Calculations with LDA in GPAW determine at which strain along [11-20] under uniaxial stress the minimum direct gap of Mo2TeSe3 (P3m1) comes to 1.034 eV within 0.010 eV. We relax all crystal structures with PBE+D3(BJ) before these calculations. The available settings are limited to -2.4, -1.2, 0, +1.2 and +2.4 %.

The first run, at 0 %, gives 1.113 eV. Since one run alone does not reveal the direction and the value is too high, we try -2.4 % next and obtain 1.188 eV. A linear estimate from the last two runs places the target near +2.5 %. We run the closest available setting, +2.4 %, and obtain 1.009 eV. From a straight line through the two most recent runs, the target lies at roughly +1.7 %. At +1.2 %, the closest available setting, we find 1.062 eV. No setting meets the tolerance. The target of 1.034 eV lies between the results for +1.2 % and +2.4 %, which are neighbouring settings, but neither result falls within the tolerance. The closer of the two is +2.4 %, with 1.009 eV. A linear interpolation between the two results reaches the target at about +1.8 %.

The table below lists all runs described above in the order in which we performed them.

| strain (%) | minimum direct gap (eV) |
|---|---|
| 0 | 1.113 |
| -2.4 | 1.188 |
| 2.4 | 1.009 |
| 1.2 | 1.062 |